At what biaxial strain in the (110) plane is the density of ZrSiS (P4/nmm) equal to 5.066 g/cm³, within 0.010 g/cm³? r2SCAN calculations in GPAW give the answer. Calculations can be done at -3, -2, -1 and 0 % and at no other setting.

A run at -1 % yields 4.986 g/cm³. The current value is too low. It is known that stretching a crystal usually lowers its density. This points to -3 %, and the run there gives 5.146 g/cm³.

A linear estimate from the last two runs puts the target near -2.0 %. The closest setting, -2 %, gives 5.065 g/cm³. This meets the target of 5.066 g/cm³ within the tolerance, and the search ends after three runs.